### Screening crystals that contain bromine by their mean nearest-neighbour distance

Which of 15 crystals that contain bromine has a mean nearest-neighbour distance of 3.0005 Å, within 0.0500 Å? To find out, we calculate the mean nearest-neighbour distance with PBEsol in CP2K, one candidate at a time.

For each candidate we already know the mean atomic mass, as the following table shows.

| candidate | mean atomic mass (u) |
|---|---|
| LiBr (rock salt) | 43 |
| Sr2CaAsBr3 (P4/mmm) | 76 |
| KBrO3 (R3m) | 33 |
| K3IBr2 (P-6m2) | 67 |
| KH2BrCl2O (Pc) | 30 |
| Ag3IBr2 (P-6m2) | 102 |
| Ag2IBr (Amm2) | 106 |
| Ba2BrN (R-3m) | 92 |
| Cs2CuAsBr6 (P4/mmm) | 88 |
| TiBr2 (fluorite) | 69 |
| Cu2H3BrO3 (R-3m) | 29 |
| Ni2AsBr (P-6m2) | 68 |
| CsSnIBrCl (Pmm2) | 99 |
| Cs2Pb2BrCl5 (I4/mmm) | 94 |
| Ca2BrN (R-3m) | 44 |

Earlier results for crystals that contain bromine show that those with a higher mean atomic mass mostly have a larger mean nearest-neighbour distance. We used this to guide our choice of candidates.

1. The first candidate is KBrO3, and its mean nearest-neighbour distance comes out as 1.9420 Å.
2. Since we are below the target, we look for a higher mean atomic mass. For Cs2CuAsBr6 it is 88 u, and the result is 2.8637 Å.
3. A linear estimate from the last two results points to a mean atomic mass of roughly 96 u. Among the crystals not yet calculated, Cs2Pb2BrCl5 is nearest at 94 u, and we obtain 3.0920 Å.
4. A straight line through the last two results puts the target at a mean atomic mass of about 92 u. Of the candidates left, Ba2BrN comes nearest, with 92 u, and it gives 2.9683 Å.

This crystal fulfils the target of 3.0005 Å. It is the one we were looking for, found after four runs.